### Selection from crystals that contain nickel by volume per atom

Which of 11 crystals that contain nickel has a volume per atom of 11.1 Å³, within 0.2 Å³, is examined here with PBE+U in VASP, the volume per atom being calculated for one candidate at a time.

The mean atomic mass is already known for each candidate and is listed in the following table.

```json
[
  {"candidate": "Na4VNi3O8 (R-3m)", "mean atomic mass (u)": 27.94},
  {"candidate": "LiMn3Ni2O8 (Imm2)", "mean atomic mass (u)": 29.80},
  {"candidate": "K3YNi2O6 (Pnnm)", "mean atomic mass (u)": 34.96},
  {"candidate": "MgV4Ni3O12 (C2/m)", "mean atomic mass (u)": 29.81},
  {"candidate": "Li2InNiF7 (Imma)", "mean atomic mass (u)": 29.13},
  {"candidate": "MgTl2NiF7 (Imma)", "mean atomic mass (u)": 56.79},
  {"candidate": "NaLi2NiF6 (P2_1/c)", "mean atomic mass (u)": 20.96},
  {"candidate": "Ca2NiB2O6 (P2_1/c)", "mean atomic mass (u)": 23.31},
  {"candidate": "InNiCuF6 (P4_2nm)", "mean atomic mass (u)": 39.01},
  {"candidate": "FeNi3Si2O8 (Pmc2_1)", "mean atomic mass (u)": 29.72},
  {"candidate": "Ba2Ni3F10 (C2/m)", "mean atomic mass (u)": 42.71}
]
```

Among crystals that contain nickel, a higher mean atomic mass has been found in earlier results to go mostly with a larger volume per atom, and the selection was guided accordingly.

1. The first candidate is Ca2NiB2O6, for which a volume per atom of 11.7 Å³ is obtained.
2. The result lies above the target. Accordingly, NaLi2NiF6, whose mean atomic mass of 20.96 u is lower, is calculated next and gives 11.2 Å³.

The target of 11.1 Å³ is reached within the tolerance, and the search was completed after two runs with this crystal.